The biaxial strain in the (110) plane at which Ba2ZrPbO6 (P4/mmm) reaches a given density

This part of the data set asks at which biaxial strain in the (110) plane the density of Ba2ZrPbO6 (P4/mmm) reaches 7.02 g/cm³, within 0.01 g/cm³. The answer comes from calculations with PET-OMat-S in UPET. Calculations exist at -1, -0.5, 0, +0.5 and +1 %. Settings in between were not run.

A first run is made at 0 %. It gives 7.05 g/cm³.

We know that stretching a crystal usually lowers its density. With the value so far too high, the next run is placed at +0.5 %. It gives 7.00 g/cm³. The search ends without a match. Of the available settings, 0 % and +0.5 % are neighbours, and their results fall on either side of 7.02 g/cm³. Neither lies within the tolerance. The nearer one is +0.5 %, at 7.00 g/cm³. Interpolating linearly between them gives about +0.30 % for the target.